**On the choice of biaxial strain in the (0001) plane for a specified volume per atom in Li2NbBiO6 (R3)**

For Li2NbBiO6 (R3), the biaxial strain in the (0001) plane is sought at which the volume per atom equals 11.44 Å³ within a tolerance of 0.02 Å³. The calculations use PET-MAD-S 1.6+D3(BJ) in UPET. At settings other than -1.5, -1, -0.5 and 0 %, no runs could be done.

The calculation at 0 % serves as a starting point and gives 11.48 Å³. It is known that stretching a crystal usually gives it more volume. With the current value too high, the search therefore moves to -1 %, where the result is 11.29 Å³.

As the target is enclosed by the runs at -1 % and 0 %, the next setting is -0.5 %, between them. It gives 11.38 Å³. The search ends without a setting that satisfies the tolerance. The results for -0.5 % and 0 %, which are neighbours in the available range, enclose the target of 11.44 Å³. The closer one belongs to 0 % and equals 11.48 Å³. The linear estimate for the target is -0.20 %.